# Value of the number of layers for a chosen electron affinity in WTe2 (P6_3/mmc)

At which number of layers does the electron affinity of WTe2 (P6_3/mmc) reach 3.80 eV, within 0.01 eV? rVV10 calculations in the unnamed plane-wave code answer this. Calculations are available only at the following settings: 1, 2, 3 and 4 layers.

Starting at 4 layers, the value comes out as 3.88 eV. Because the first setting lay at the limit of the range and the value came out too high, only one side is left to search. The run at 2 layers gives 3.82 eV.

The last step went the right way but not far enough, so the next run is at 1 layer. It gives 3.80 eV. This is within the tolerance, which ends the search after three runs.